This section describes a search for the biaxial strain in the (0001) plane that brings the mean nearest-neighbour distance of In2SeS (P-6m2) to 2.589 Å, with a tolerance of 0.001 Å. All runs use LDA in SIESTA. Calculations can be performed only at -1, 0, +1 and +2 %.

A first calculation at 0 % yields 2.580 Å.

The value obtained so far is too low. Since stretching a crystal usually moves its atoms apart, the next run is made with +2 %, which gives 2.598 Å.

From a linear estimate based on the last two results, the target is expected near +1.0 %. The closest setting that can be used is +1 %, where 2.589 Å is obtained.

The search therefore ends, the target of 2.589 Å having been reached within the tolerance after three runs.